**Search over biaxial strain in the (001) plane for a target minimum direct gap of CdTe (zinc blende)**

The target was a minimum direct gap of 1.111 eV, within 0.020 eV, for CdTe (zinc blende), to be reached by choosing the biaxial strain in the (001) plane. The calculations were done with r2SCAN in VASP. No runs were possible at settings other than 0, +1.2, +2.4 and +3.6 %.

The first calculation was done at 0 % and gave 1.156 eV. Because the first run had already used an extreme setting and its value was too high, the search could only move in one direction. The next run used +2.4 %, which gave 0.992 eV. The straight line through the two latest points met the target at about +0.7 %. At +1.2 %, the nearest available setting, the result was 1.071 eV. Between the adjacent settings 0 % and +1.2 %, the result passed through 1.111 eV without either value landing within the tolerance. The recorded best was +1.2 %, with 1.071 eV. On a straight line between the two results, the target would be reached at about +0.6 %.